Here the density of WMoTe4 (P-6m2) should come out at 8.721 g/cm³, within 0.020 g/cm³. The unknown is the biaxial strain in the (0001) plane. We search for it with rev-vdW-DF2 runs in VASP 6.6.1. Only a fixed set of settings is allowed: -2.4, -1.6, -0.8 and 0 %.

Run one, at -2.4 %, returns 8.924 g/cm³. The current value is too high. It is known that stretching a crystal usually lowers its density. This points towards -1.6 %, which gives 8.816 g/cm³. A straight line through the last two runs reaches the target at about -0.90 %. The nearest setting available is -0.8 %. It gives 8.711 g/cm³. This meets the target of 8.721 g/cm³. We stop here.